Target: lattice parameter c of ZrP2S6 (P4_2/m) equal to 9.6099 Å, tolerance 0.0060 Å. Variable: share of P replaced by As. Method: PBE. Program: the unnamed code. Runs are available only at the following settings: 0, 25, 50, 75 and 100 %.

At 25 %, the calculated value is 9.5595 Å. This is below the target. One run does not show in which direction to move, so a second run is made at 0 %. It gives 9.5267 Å. Assuming a linear dependence between the last two runs gives 63 %. The closest setting available, 75 %, yields 9.6263 Å. Since the results at 25 % and 75 % bracket the target, 50 % is chosen next. Result: 9.5946 Å. No available setting meets the tolerance. The target of 9.6099 Å falls between the results for 50 % and 75 %, which are adjacent settings. Closest result: 9.5946 Å, with 50 %. A straight line between the two results gives the target at approximately 62 %.